I searched for the biaxial strain in the (0001) plane at which the calculated density of Al2SbAs (R3m) equals 3.953 g/cm³ within 0.009 g/cm³. All runs used PBE in GPAW. I could run the calculations only at the following settings: -1.5, -0.75, 0, +0.75 and +1.5 %.

The starting point was -1.5 %, where the value came out as 3.976 g/cm³.

It is known that stretching a crystal usually lowers its density. Because the current value was too high, this pointed to -0.75 % as the next setting, and the run there gave 3.932 g/cm³. The search ended without a match. The target of 3.953 g/cm³ falls between the results for the neighbouring settings -1.5 % and -0.75 %, but both lie outside the tolerance. I report -0.75 % as the closest, at 3.932 g/cm³, and linear interpolation places the target near -1.11 %.